Aim: a crystal among 11 crystals that contain vanadium with a maximum zone-centre phonon frequency without LO shift of 638.6 cm⁻¹, within 20.0 cm⁻¹. Method: PET-MAD-S 1.6 in UPET 0.3.1, one candidate at a time. Known values of the volume per atom, from earlier calculations, for each candidate:

```
candidate          volume per atom (Å³)
VMoGe4 (P2_1/m)                   15.32
Ti3VC4 (I4/mmm)                    9.94
VGaS4 (Cmmm)                      18.86
Ta3VSe10 (Pm)                     27.17
Ti3VC2N2 (Cm)                      9.61
MgV3Cu3Pd (P4mm)                  13.55
VMoC (I-4m2)                      11.87
ScVMo2 (P2/m)                     16.18
Sr2VAlO6 (Fm-3m)                  10.93
VGaPb2O6 (P4/mmm)                 11.71
HfTaV2Si4 (Pmmm)                  14.70
```

Among crystals that contain vanadium, a larger volume per atom has mostly gone with a lower maximum zone-centre phonon frequency without LO shift in earlier results. I let this guide my choice.

I start with ScVMo2. Its maximum zone-centre phonon frequency without LO shift comes out as 306.0 cm⁻¹. Too low. The next candidate has a smaller volume per atom: Ti3VC2N2 (9.61 Å³). The result is 685.0 cm⁻¹. Drawing a straight line through the last two results gives a volume per atom of about 10.41 Å³ for the target. Of those left, Ti3VC4 is closest, at 9.94 Å³. The result is 644.8 cm⁻¹. The result is close enough to 638.6 cm⁻¹, so this crystal is my answer.